We seek the biaxial strain in the (0001) plane at which HfNb2VC4 (R3m) has an in-plane stress of 2.565 GPa, within 0.600 GPa. The answer comes from PBE calculations in VASP 6.6.1. Only the settings -1, -0.5, +0.5 and +1 % are available for runs.

The first run, at +1 %, gives 5.450 GPa.

A value that is too high calls for a change of setting. Since more stretching needs more tensile stress, the change went toward +0.5 %. This gave 2.778 GPa.

This is within the tolerance, and the search ends.